Choice of biaxial strain in the (0001) plane for a set density of HfTiSi2C4 (P3m1)

Which biaxial strain in the (0001) plane gives HfTiSi2C4 (P3m1) a density of 5.344 g/cm³? The tolerance is 0.020 g/cm³. Runs with PBE in GPAW 26.7.0 settle this. The permitted settings are -3, -1.5, 0, +1.5 and +3 %. Runs at other settings are not possible.

Starting at 0 % gives a value of 5.447 g/cm³. The result up to now is too high. The relevant fact is that stretching a crystal usually lowers its density. This points toward +1.5 %. At +1.5 % the value is 5.331 g/cm³. This meets the target. The answer is +1.5 %, with a value of 5.331 g/cm³. The search took two runs.